A search of films with (11-20) faces by surface energy

I used PET-OMAD-S in UPET to find which of 10 films with (11-20) faces reaches a surface energy of 1.673 J/m². The tolerance was 0.060 J/m², and each run covered one candidate. Earlier calculations give the mean nearest-neighbour distance of each candidate. Here they are:

| candidate | crystal structure | film | mean nearest-neighbour distance (Å) |
|---|---|---|---|
| LaSeF(11-20) | P6_3/mmc | 8.4 Å | 2.57 |
| WMoN2(11-20) | P3m1 | 5.8 Å | 1.95 |
| TiS(11-20) | WC type | 6.4 Å | 2.39 |
| MgO(11-20) | P6_3/mmc | 8.8 Å | 2.00 |
| AlAg(11-20) | R-3m | 10.2 Å | 2.72 |
| YAlInN3(11-20) | P3m1 | 9.7 Å | 2.06 |
| Al3GaO6(11-20) | R-3 | 7.3 Å | 1.81 |
| SiC(11-20) | R-3m | 4.6 Å | 1.64 |
| Zn2TeSe(11-20) | P3m1 | 6.3 Å | 2.44 |
| Al2In3P5(11-20) | R3m | 8.2 Å | 2.41 |

I went by a trend seen in earlier results for films with (11-20) faces. Those with a larger mean nearest-neighbour distance mostly have a lower surface energy.

Zn2TeSe(11-20) came first. Its surface energy is 0.292 J/m². The value is too low. Next came Al3GaO6(11-20), with a smaller mean nearest-neighbour distance of 1.81 Å. That gives 1.672 J/m². This is the one. The search among the crystals stops here.